The target is a change in volume per atom of -3.28 % for TiWO5 (I4mm), with a tolerance of 0.60 %. The pressure is varied, and each setting is calculated with PET-OMAD-S in UPET 0.3.1. Only the values 4, 8, 12 and 16 GPa can be sampled in the calculations.

We start at 8 GPa. The result is -6.01 %. Too low so far. To find the direction, a second run is made at 4 GPa, giving -2.98 %. With -2.98 % at 4 GPa, the target of -3.28 % is met. In total, two runs were made.